Problem: which of 10 crystals that contain mercury has a maximum zone-centre phonon frequency without LO shift of 149.72 cm⁻¹, within 8.00 cm⁻¹? The maximum zone-centre phonon frequency without LO shift is calculated with PET-MAD-S 1.6 in UPET 0.3.1, one candidate at a time.

Known mean nearest-neighbour distances of the candidates, from earlier calculations, are listed below.

<table>
<tr><th>candidate</th><th>mean nearest-neighbour distance (Å)</th></tr>
<tr><td>Zn2CdHgTe4 (Cm)</td><td>2.699</td></tr>
<tr><td>CdHg2SnSe4 (Pmmm)</td><td>2.869</td></tr>
<tr><td>Zn2Cd3HgS6 (P3m1)</td><td>2.442</td></tr>
<tr><td>CuHgPt2 (Heusler)</td><td>2.737</td></tr>
<tr><td>ZnHg3S4 (Amm2)</td><td>2.453</td></tr>
<tr><td>MgHgS2 (P-4m2)</td><td>2.484</td></tr>
<tr><td>Zn2HgTe2Se (Imm2)</td><td>2.605</td></tr>
<tr><td>CdHgS2 (R3m)</td><td>2.552</td></tr>
<tr><td>Mg3Hg3Te4Se2 (P3m1)</td><td>2.732</td></tr>
<tr><td>HgO2 (Pa-3)</td><td>1.766</td></tr>
</table>

Earlier results for crystals that contain mercury show that those with a larger mean nearest-neighbour distance mostly have a lower maximum zone-centre phonon frequency without LO shift. This guides the choice of the next candidate.

First comes MgHgS2. Its maximum zone-centre phonon frequency without LO shift is 348.29 cm⁻¹.

Too high. Next is CuHgPt2, chosen for its larger mean nearest-neighbour distance of 2.737 Å, and it gives 154.94 cm⁻¹.

Match found. The search is complete after two runs.